Aim: find the pressure at which Sc3AlGa2N6 (Cm) has a band gap of 3.24 eV, within 0.01 eV. Method: HSEsol, run in the unnamed plane-wave code. Before these calculations, each structure was relaxed using r2SCAN. The choice is restricted to 0, 4, 8, 12 and 16 GPa.

The first run, at 16 GPa, gives 2.99 eV.

The first run used the setting at one end of the range, and its value was too low. Only settings on one side remain, so 8 GPa is next. It gives 3.16 eV.

Drawing a straight line through the last two results puts the target near 4.2 GPa. At 4 GPa, the nearest available, the value is 3.24 eV.

That meets the target of 3.24 eV within the tolerance, so no further runs are needed.